I looked for the biaxial strain in the (100) plane at which TiVO4 (Cmmm) has a density of 4.404 g/cm³, allowing 0.020 g/cm³ either way, and used PBEsol in VASP for every run. The settings are limited to -2.4, -1.2, 0, +1.2 and +2.4 %, so any run has to use one of them.

At 0 %, the first run gave 4.488 g/cm³. At this point the result was too high. It is known that stretching a crystal usually lowers its density, and that told me which side to search on. The next setting was +1.2 %, with a result of 4.402 g/cm³. Since this lies within the tolerance, no further runs were needed. The search took two runs in total. Exactly 4.404 g/cm³ would be reached at about +1.17 %, by interpolation between the runs.